Calculations with r2SCAN, run in GPAW 26.7.0, are used here to find which of 10 point defects in crystals that contain nitrogen has a change in volume per atom of 12.474 %, within a tolerance of 0.500 %, testing one candidate at a time. The table below gives the distance to the site's neighbours for each candidate, taken from earlier calculations.

```
candidate	crystal structure	defect	mean distance to neighbours (Å)
In4SbAs2N	Pmm2	25% C	2.1995
TaNb3C2N2	Pmm2	25% O	2.2772
W2Mo3N5	P-6m2	20% P	2.4398
YGa3N4	P3m1	25% Ge	2.9125
Nb2CN	Imm2	25% B	2.2712
Si3N4	I-43d	C-doped, cell of 28 atoms	1.8250
HfNbCN	P3m1	25% W	2.1965
Ti3Mo5N8	Pmm2	12.5% H	2.2047
VWN2	Pmm2	25% Sn	2.2650
Hf3CN2	P-3m1	16.7% Pb	2.8704
```

For point defects in crystals that contain nitrogen, earlier results suggest a useful rule: where the distance to the site's neighbours is larger, the change in volume per atom is mostly larger too. This helps decide which candidate to try. The first candidate is C-doped Si3N4, whose change in volume per atom comes out at 1.218 %. Since the value falls short, the search moves to W2Mo3N5 with 20% P, whose distance to the site's neighbours of 2.4398 Å is larger. It gives 7.450 %. This is too low, so the next candidate should have a larger distance to the site's neighbours: Hf3CN2 with 16.7% Pb, with 2.8704 Å. It gives 11.672 %. To bring the value up toward the target, we take YGa3N4 with 25% Ge, with a larger distance to the site's neighbours of 2.9125 Å. Its result is 12.516 %. This result is within the tolerance, and so this crystal is the answer to the search.